Selecting from crystals of space group Pmm2 that contain arsenic by lattice parameter a

Among 12 crystals of space group Pmm2 that contain arsenic, we look for a lattice parameter a of 3.48 Å within 0.05 Å, computing each candidate with r2SCAN+D3(BJ) in VASP.

For each candidate we already know the mean atomic mass, given below:

| candidate | mean atomic mass (u) |
|---|---|
| AlB3AsN3 | 22.0 |
| AlGaIn2As4 | 78.3 |
| AlInSbAs | 84.6 |
| AlBAs2 | 46.9 |
| AlGa2BAs4 | 59.6 |
| GaB3AsN3 | 27.4 |
| GaB5As6 | 47.8 |
| Al4B4AsN7 | 20.3 |
| SiGeAs2Cl2 | 53.6 |
| Mg3AsP | 35.8 |
| AlB7As8 | 43.9 |
| AlB3As4 | 44.9 |

Earlier results for crystals of space group Pmm2 that contain arsenic show that those with a higher mean atomic mass mostly have a larger lattice parameter a. This guides the choice of the next candidate. We start with Al4B4AsN7. The calculation gives 2.89 Å. To raise the result, we pick AlB7As8, whose mean atomic mass is higher at 43.9 u. The calculation gives 3.42 Å. The last two results define a line that meets the target at a mean atomic mass of roughly 46.6 u. We choose AlBAs2, with 46.9 u, and get 3.63 Å. This is too high, so we take a crystal with a lower mean atomic mass next: AlB3As4, whose mean atomic mass is 44.9 u. It gives 3.50 Å. With its value inside the tolerance around the target of 3.48 Å, this crystal completes the search after four runs.